Our target is a Fermi velocity of 5.786 ×10⁵ m/s, within 0.300 ×10⁵ m/s, among 13 crystals of two elements. The Fermi velocity is calculated one crystal at a time with SOGGA in VASP.

Here are the candidates with their known mean atomic mass:

| candidate | mean atomic mass (u) |
|---|---|
| PtS (rock salt) | 113.6 |
| PtPb2 (fluorite) | 203.2 |
| PtS (zinc blende) | 113.6 |
| In2Pt (antifluorite) | 141.6 |
| Nb3Mo (Fm-3m) | 93.7 |
| PdTe (NiAs type) | 117.0 |
| Nb3W (Fm-3m) | 115.6 |
| CoNi3 (Cu3Au type) | 58.8 |
| PdSn (NiAs type) | 112.6 |
| TiPd (Pmma) | 77.1 |
| Cd2Pt (antifluorite) | 140.0 |
| TiCu (P4/nmm) | 55.7 |
| CoSn (NiAs type) | 88.8 |

The choice is guided by earlier results for crystals of two elements, in which those with a higher mean atomic mass mostly have a higher Fermi velocity.

We begin with In2Pt, which gives 11.548 ×10⁵ m/s. That is too high, so next we take a crystal with a lower mean atomic mass: TiPd, whose mean atomic mass is 77.1 u. It gives 2.980 ×10⁵ m/s. The last two results, joined by a straight line, suggest a mean atomic mass of about 98.2 u. Nearest among the rest is Nb3Mo with 93.7 u, and it comes out at 5.953 ×10⁵ m/s. This crystal meets the target, and we stop after three runs.